Here we search for one setting. What biaxial strain in the (0001) plane brings the density of GaBSbAs (R3m) to 5.38 g/cm³? We accept any result within 0.01 g/cm³. The runs use VASP 6.6.1 with r2SCAN. The answer must come from the settings we can actually run. Those are 0, +0.8, +1.6 and +2.4 %, and only those.

Run one, at +1.6 %, gives 5.46 g/cm³. Physics tells us that stretching a crystal usually lowers its density. The value is too high, so we step to +2.4 %. The result is 5.39 g/cm³. That is within the tolerance, so the search ends.